Identification of a crystal with a specified maximum zone-centre phonon frequency without LO shift among crystals of space group F-43m that contain rhodium

This record covers a search among 11 crystals of space group F-43m that contain rhodium for a maximum zone-centre phonon frequency without LO shift of 418 cm⁻¹ within 9 cm⁻¹. The maximum zone-centre phonon frequency without LO shift of each candidate was calculated individually, using MACE-MPA-0 in MACE.

The mean atomic mass was known for each candidate in advance:

```
candidate  mean atomic mass (u)
CoNiRh4S8                 56.12
NaPtRhBi                 132.49
ZnCdRh4O8                 51.24
TaRhWMo                  140.91
Li2GaRh                   46.63
AlAgRhRu                  84.71
TiAlCuRh                  60.33
TiNbRh4                   92.07
CuRh2P2I2                 83.59
CuAgRhRu                  93.85
AlNiCuRh                  63.03
```

Among crystals of space group F-43m that contain rhodium, earlier data showed mean atomic mass and maximum zone-centre phonon frequency without LO shift mostly moving in opposite directions: a higher mean atomic mass usually meant a lower maximum zone-centre phonon frequency without LO shift. Candidates were picked accordingly.

The first candidate was AlAgRhRu, with a maximum zone-centre phonon frequency without LO shift of 233 cm⁻¹. Too low. The next candidate, Li2GaRh, had a lower mean atomic mass (46.63 u) and gave 416 cm⁻¹. The requirement was met, and no further crystals were examined.